The question here is which biaxial strain in the (110) plane gives SrTiO3 (cubic perovskite) a mean nearest-neighbour distance of 2.112 Å, to within 0.003 Å. Calculations with PBE, run in Quantum ESPRESSO, are used to answer it. Calculations are available only at the following settings: -3.6, -2.4, -1.2 and 0 %.

At −3.6 %, the starting point, the calculation gives 2.079 Å. So far the result is too low. It is known that stretching a crystal usually moves its atoms apart. The search therefore continues with −2.4 %, and the calculation returns 2.097 Å. The last two runs, joined by a straight line, point to roughly −1.4 %. The closest setting that can be used is −1.2 %, and it yields 2.114 Å. That is within the tolerance, and no further run is needed.